To find the share of La replaced by Y at which KLaTe2 (R-3m) has a lattice parameter c of 24.2884 Å (within 0.0090 Å), I ran a series of PBEsol calculations in VASP. Runs are possible at 0, 33.3, 66.7 and 100 % and at no other settings.

At 100 %, the calculation gives 24.3425 Å.

An extreme setting was used first, and the value it produced is too high. The remaining options are all on one side, so the next run is at 66.7 %, with the result 24.3131 Å.

A straight line through the last two runs reaches the target at about 39 %. The nearest available setting is 33.3 %, which gave 24.2659 Å.

The search ends without a suitable setting. The target of 24.2884 Å lies between the results for 33.3 % and 66.7 %, which are neighbouring settings, but neither result falls within the tolerance. The closer of the two is 33.3 %, with 24.2659 Å. A linear interpolation between the two results reaches the target at roughly 49 %.

The full set of runs, in the order in which they were carried out, is given below.

| share replaced (%) | c (Å) |
|---|---|
| 100 | 24.3425 |
| 66.7 | 24.3131 |
| 33.3 | 24.2659 |